Among 9 films that contain oxygen, we seek one whose ionisation energy is 7.9 eV within 0.1 eV, calculating candidates one by one with PBE+D3 in SIESTA. The calculations start from structures that had been relaxed with PBEsol. From earlier work, the band gap is available for each of the candidates, and is collected in the following table.

| candidate | crystal structure | film | band gap (eV) |
|---|---|---|---|
| MgSiO3(001) | C2/c | 4.9 Å | 3.41 |
| ZnSnO3(0001) | R-3 | 18.7 Å | 1.84 |
| SiGeO4(001) | P-42_1m | 5.6 Å | 2.73 |
| SiO2(110) | rutile | 11.9 Å | 3.76 |
| MgZn2CdO4(11-20) | P3m1 | 5.0 Å | 1.76 |
| NaLaO2(11-20) | R-3m | 5.5 Å | 2.05 |
| ZnHgO2(11-20) | P3m1 | 5.0 Å | 1.58 |
| Ga2O3(100) | C2/m | 6.0 Å | 2.23 |
| SbPO4(010) | P2_1/m | 14.6 Å | 3.63 |

For films that contain oxygen, previous results indicate that the ionisation energy tends to be higher when the band gap is larger. This tendency informs which candidate is tried.

We begin with ZnSnO3(0001), which gives 6.7 eV.

As the result falls short of the target, the next candidate should have a larger band gap. SiGeO4(001), with 2.73 eV, yields 7.9 eV.

The result agrees with the target of 7.9 eV to within the tolerance, so this crystal is the one required.